Identifying, among films that contain tantalum, a crystal with the required density of states near the Fermi level

To identify, among 9 films that contain tantalum, a crystal with a density of states near the Fermi level of 0.9 states/eV per atom to within 0.1 states/eV per atom, PBEsol calculations in VASP are carried out for one candidate after another. The mean nearest-neighbour distance of every candidate is already known from previous calculations. The values are as follows.

```
candidate	crystal structure	film	mean nearest-neighbour distance (Å)
TaWMo(100)	Fmm2	6.4 Å	2.5882
TaNbAsP(100)	Imm2	6.7 Å	2.4712
Ta2NbN3(10-10)	–	14 Å, N at the surface	2.0464
Ta2W(100)	Fmmm	4.8 Å	2.6266
LiTa6Ga2C3(10-10)	–	8 Å, Li at the surface	2.2716
Ta2SeC(010)	Imm2	4.8 Å	2.2565
TaSiC2(11-20)	P6_3mc	4.8 Å	1.8771
TaMoC2(11-20)	P-6m2	8.9 Å	2.1097
TaVO4(100)	Cmmm	9.8 Å	1.9161
```

Earlier results for films that contain tantalum show that those with a larger mean nearest-neighbour distance mostly have a higher density of states near the Fermi level, and this guides the choice of candidate.

The calculation for Ta2NbN3(10-10), the first candidate, yields 0.4 states/eV per atom. The value lies below the target, and TaNbAsP(100), whose mean nearest-neighbour distance of 2.4712 Å is larger, is tried next. The result is 0.5 states/eV per atom. To raise the result, a candidate with a larger mean nearest-neighbour distance is needed, and Ta2W(100) (2.6266 Å) is calculated next, giving 0.8 states/eV per atom. As the value lies within the tolerance of the target, this crystal is the one sought, found after three runs.